Search over biaxial strain in the (001) plane for a prescribed volume per atom in W2MoSi5Ge (Cm)

The aim is to find the biaxial strain in the (001) plane at which the volume per atom of W2MoSi5Ge (Cm) equals 13.82 Å³ to within 0.03 Å³. Calculations were performed with PBEsol in VASP 6.6.1. Calculations are available only at 0, +1, +2 and +3 %.

The search starts at 0 %, with a result of 13.61 Å³.

The value obtained so far is too low, and stretching a crystal usually gives it more volume. The search therefore moved to +1 %, where the result is 13.83 Å³. With this result inside the tolerance, the search is complete. It required two runs.